Our target is a band gap of 1.061 eV, with a tolerance of 0.070 eV, somewhere among 11 films that contain cadmium. We calculate the candidates one by one with PBEsol in VASP 6.6.1.

For each candidate, the mean nearest-neighbour distance is already available from earlier calculations. The values are as follows.

```
candidate           crystal structure                    film  mean nearest-neighbour distance (Å)
CdPb(11-20)                      R-3m                   8.5 Å                               3.1259
Cd2SeS(10-10)                  P6_3mc                   7.3 Å                               2.4905
La2CdRh2(100)                  P4/mbm                  11.4 Å                               2.7402
MgCdAg2(110)                  Heusler                   4.7 Å                               2.8216
ZnCd2SeS2(010)                   Imm2                  12.1 Å                               2.3946
Cd3Se2S(10-10)                  P-3m1                  10.2 Å                               2.5630
ZnCd2Hg2S5(100)                  Imm2                   4.1 Å                               2.3928
Mg6CdAu(10-11)                      –  7 Å, Au at the surface                               2.7972
MgZn3CdSe5(11-20)                 R3m                   6.1 Å                               2.4303
Zn3Cd2Te2S3(11-20)                R3m                   6.1 Å                               2.3876
CdHgS2(11-20)                    P3m1                   8.3 Å                               2.4782
```

For films that contain cadmium, earlier results suggest that the band gap is mostly smaller when the mean nearest-neighbour distance is larger. The choice of candidates follows this trend.

Our first calculation, for MgCdAg2(110), gives a band gap of 0.000 eV. Since the value is too low, we pick Cd2SeS(10-10), whose mean nearest-neighbour distance is smaller at 2.4905 Å. The calculation gives 1.077 eV. Since this matches 1.061 eV within the tolerance, the search ends with this crystal.